Searching crystals of space group R-3m for a target effective electron mass

Target: an effective electron mass of 0.54 mₑ, within 0.01 mₑ, among 9 crystals of space group R-3m. Candidates were calculated one by one with PBEsol in SIESTA 5.4.2. Relaxation of the structures had been done with r2SCAN ahead of these runs. For each candidate, the minimum direct gap from earlier calculations is as follows:

\begin{tabular}{lr}
\hline
candidate & minimum direct gap (eV) \\
\hline
NaTaN2 & 0.97 \\
Sr2HgB2O6 & 1.56 \\
TaAgN2 & 1.19 \\
LiTaN2 & 1.83 \\
Mg6ZnO7 & 3.56 \\
SnCO4 & 1.54 \\
Ca2HgB2O6 & 1.35 \\
ZrHfO4 & 3.54 \\
Ba2HgB2O6 & 1.84 \\
\hline
\end{tabular}

Earlier results for crystals of space group R-3m suggest that the effective electron mass is mostly larger where the minimum direct gap is larger, and the search uses this as a guide.

For NaTaN2, the first candidate, the effective electron mass is 0.34 mₑ.

Too low. A larger minimum direct gap should help, so LiTaN2 (1.83 eV) comes next, giving 0.66 mₑ.

From the last two runs, a linear estimate points to a minimum direct gap of about 1.51 eV. SnCO4, with 1.54 eV, is closest among the rest and yields 0.54 mₑ.

At 0.54 mₑ, SnCO4 meets the target, and the search needed three runs.